Task: set the pressure so that the volume per atom of Ca2TaBiO6 (I4/m) is 12.8 Å³, within 0.1 Å³. Method: LDA. Program: SIESTA 5.4.2. The available settings are 0, 2.5, 5 and 10 GPa. No other setting can be run.

The search starts at 0 GPa. The result is 13.6 Å³. The value is too high. We know that pressure lowers the volume per atom. So we move to 2.5 GPa. The result is 13.4 Å³. The last two runs define a straight line. It meets the target near 10.0 GPa. The closest setting is 10 GPa, which gives 12.8 Å³. This is close enough. The search stops.